For CdSe (wurtzite), we search for the share of Cd replaced by Hg that gives a longitudinal speed of sound of 3.853 km/s within 0.050 km/s, calculating each setting with Stillinger-Weber in LAMMPS 22 Jul 2025. Keep in mind that calculations are available only at 0, 16.7, 66.7, 83.3 and 100 %, so the answer has to be one of these settings.

A first run at 66.7 % gives 3.328 km/s. Too low. To learn which direction helps, we make a second run at 16.7 % and obtain 3.859 km/s. This meets the target of 3.853 km/s within the tolerance, so no further runs are needed. Interpolated between the runs we made, the setting for exactly 3.853 km/s is about 17.3 %.